Finding the biaxial strain in the (001) plane that gives Al5AgSe8 (F-43m) the wanted minimum direct gap

We look for the biaxial strain in the (001) plane that gives Al5AgSe8 (F-43m) a minimum direct gap of 0.906 eV, within 0.030 eV. Each run is a PBE+D3 calculation in GPAW. We did not relax the structures with the same method. The relaxation was done before, with PBE. Only the settings -4.5, -3, -1.5 and 0 % can be used for the runs.

The search starts at −1.5 %, with a result of 0.461 eV. The result is below the target. To find the direction, we run at 0 %. This gives 0.424 eV. Wrong direction. We go to the other side, to −3 %, and get 0.886 eV. This is within the tolerance, so the search ends.